At which thickness of a film with (110) faces does the minimum direct gap of ZnTe (zinc blende) come to 2.3 eV, within 0.1 eV? Calculations with PBE in VASP answer this. Keep in mind that calculations are possible at 4.4, 6.5, 8.7 and 10.9 Å only.

We start at 6.5 Å and obtain 1.8 eV. This is too low, and a single run does not show which way to go, so a second run is made at 4.4 Å. It gives 2.3 eV. The target of 2.3 eV is now met within the tolerance, and the search is complete.